**Solution: the biaxial strain in the (0001) plane needed for a given density of In2CS (P3m1)**

The task is to find the biaxial strain in the (0001) plane at which In2CS (P3m1) has a density of 5.50 g/cm³, to within 0.01 g/cm³. The density is calculated with MACE-MPA-0 in MACE. Keep in mind that the crystal can be computed at -1, 0, +1 and +2 % only.

We start at 0 %. The result is 5.41 g/cm³.
It is known that stretching a crystal usually lowers its density. Since the value so far is too low, this points the search toward −1 %, and that setting gives 5.50 g/cm³.
Since this value lies within the tolerance, no further run is needed.